We asked at which biaxial strain in the (0001) plane the mean nearest-neighbour distance of CaCd2As2 (P-3m1) reaches 2.784 Å, to within 0.001 Å, and answered this with PBE calculations in GPAW. Runs could be performed only at -1.5, -1, -0.5 and 0 %.

The search begins at 0 %, with a result of 2.802 Å.

Our value is too high. We know that stretching a crystal usually moves its atoms apart, so the next setting to try is -0.5 %, and it yields 2.793 Å.

The linear estimate based on the last two runs is about -1.00 %. At -1 %, the nearest setting available, the result is 2.784 Å.

With this, the target of 2.784 Å is met within the tolerance, and the search is finished after three runs.